Finding the biaxial strain in the (10-10) plane that gives AlCuO2 (P6_3/mmc) the wanted density

The question addressed here is at which biaxial strain in the (10-10) plane the density of AlCuO2 (P6_3/mmc) reaches 5.026 g/cm³, within 0.009 g/cm³, and calculations with the unnamed plane-wave code at the r2SCAN level are used to answer it. Because runs can be performed only at -0.8, 0, +0.8 and +1.6 %, the discussion that follows is confined to these settings.

The search begins at 0 %, where the result is 5.140 g/cm³.

The result so far was too high, and since stretching a crystal usually lowers its density, the next run used +1.6 %, which gave 5.021 g/cm³. This value is within the tolerance of the target, so no further runs were needed, and the search was complete after two runs.